Using LDA in GPAW, we calculated the effective hole mass for one candidate at a time in order to find which of 9 crystals that contain sulfur reaches 0.58 mₑ within 0.02 mₑ.

Values of minimum direct gap for each candidate, taken from earlier calculations, are listed below.

```
candidate         minimum direct gap (eV)
Li2SO3 (Cc)                           4.9
BaAgSF (P4/nmm)                       1.4
CsBiS2 (R-3m)                         1.5
Sn3SeS5 (P3m1)                        1.2
Mg8SeS7 (P3m1)                        2.7
SnS2 (CdI2 type)                      1.6
RbNa5S6 (Amm2)                        1.6
MoSeS (P6_3mc)                        1.6
SiS2 (P6_222)                         2.0
```

For crystals that contain sulfur, previous calculations indicate that those with a larger minimum direct gap mostly also have a larger effective hole mass, and the next candidate was chosen on this basis. SiS2 was calculated first, with an effective hole mass of 0.89 mₑ. The result lies above the target. The next candidate, BaAgSF, has a smaller minimum direct gap (1.4 eV) and gave 0.72 mₑ. Since the value was too high, Sn3SeS5 was calculated next, its minimum direct gap of 1.2 eV being smaller. The result was 0.57 mₑ. This crystal thus satisfies the target of 0.58 mₑ and concludes the search.